The task is to find which of 10 crystals of space group P3m1 comes to a Young's modulus of 172.8 GPa, allowing 6.0 GPa. The candidates are calculated with optB88-vdW in CP2K 2026.2, one at a time. Earlier calculations give the volume per atom for every candidate, as shown in the following table.

| candidate | volume per atom (Å³) |
|---|---|
| WMoSe2S2 | 19.7 |
| SiGe | 22.1 |
| AlInSbAs | 30.0 |
| TaVMo | 15.8 |
| YScAlN3 | 11.5 |
| Al2PN | 15.3 |
| AlInAsP | 25.0 |
| NbWSe2S2 | 20.5 |
| Ge3I5Br | 36.5 |
| GeIBr | 33.5 |

Earlier results for crystals of space group P3m1 show that those with a larger volume per atom mostly have a lower value of the Young's modulus. This was used to guide the choice of candidates.

YScAlN3 is calculated first, with a result of 272.4 GPa.

Since the result is above the target, a crystal with a larger volume per atom is chosen next. This is NbWSe2S2, whose volume per atom is 20.5 Å³, and it gives 75.0 GPa.

A linear estimate points to a volume per atom of about 16.0 Å³. Among the remaining crystals, TaVMo is closest (15.8 Å³). For it, 173.0 GPa is found.

This result is close enough to the target of 172.8 GPa, so the search ends with this crystal after three runs.